At which isotropic strain does the volume per atom of BN (zinc blende) come to 5.62 Å³, within 0.03 Å³? This is determined by calculations with r2SCAN in the unnamed code. The available settings are limited to -3, -2.5, -2, -1.5, -1, -0.5 and 0 %, and no runs are possible in between.

The first run, at 0 %, gives 5.88 Å³.

Status: the value is too high. It is known that a stretched lattice has more volume per atom. Setting -1.5 % lies on the side this indicates, and its result is 5.62 Å³.

This agrees with the target within tolerance, which ends the search.